Search among crystals that contain aluminium for a target volume per atom

Among 10 crystals that contain aluminium, one with a volume per atom of 9.8 Å³, within 0.1 Å³, was sought. Each candidate was calculated in turn with rigid-ion Morse in LAMMPS 22 Jul 2025. The following table lists the mean atomic mass of each candidate, which was known before any calculation.

| candidate | structure | mean atomic mass (u) |
|---|---|---|
| MgAl2SnO6 | R32 | 29.30 |
| ScAlO3 | R3m | 23.99 |
| LiZr2AlO6 | P4/mmm | 31.24 |
| ScAlCu2O4 | P-3m1 | 32.88 |
| ZnAl2O4 | spinel | 26.19 |
| LiAlSi2O6 | C2/c | 18.61 |
| ScAlMgO4 | R3m | 22.89 |
| LiAlO2 | I4_1/amd | 16.48 |
| Al2O3 | R-3c | 20.39 |
| Mg2Sc3AlO8 | R-3m | 24.18 |

For crystals that contain aluminium, earlier results indicated that the volume per atom is mostly larger where the mean atomic mass is higher. This was used to pick candidates. Mg2Sc3AlO8 was taken as the first candidate. Its volume per atom was 11.4 Å³. To bring the value down, a lower mean atomic mass was needed. LiAlSi2O6, with a mean atomic mass of 18.61 u, came next and gave 9.8 Å³. This crystal satisfied the target within the tolerance, and no further candidates were checked.